This search looks for a density of 10.3 g/cm³, within 0.2 g/cm³, among 8 crystals that contain hafnium. Each candidate is calculated in turn with PBEsol+D3 in GPAW. The table below lists the known mean atomic mass of each candidate.

```
candidate                  mean atomic mass (u)
HfN (zinc blende)                         96.25
HfN (rock salt)                           96.25
HfC (NiAs type)                           95.25
HfB2 (P6/mmm)                             66.70
HfC (rock salt)                           95.25
HfN (NiAs type)                           96.25
HfPbO3 (cubic perovskite)                 86.74
HfS2 (CdI2 type)                          80.87
```

Earlier results for crystals that contain hafnium show that a higher mean atomic mass mostly goes with a higher density. This trend guides the choice of candidates.

We start with HfS2, which gives 6.4 g/cm³.

The result is too low. We therefore pick a crystal with a higher mean atomic mass: HfN (zinc blende), at 96.25 u. It gives 11.2 g/cm³.

The result is too high. We therefore pick a crystal with a lower mean atomic mass: HfC (NiAs type), at 95.25 u. It gives 13.1 g/cm³.

Against the rule of thumb, HfC (NiAs type) increases the distance to the target. The mean atomic mass is thus not all that counts. Since the value is above the target, we try HfPbO3, with a lower mean atomic mass of 86.74 u. This gives 10.4 g/cm³.

With this result inside the tolerance, the search identifies this crystal and stops.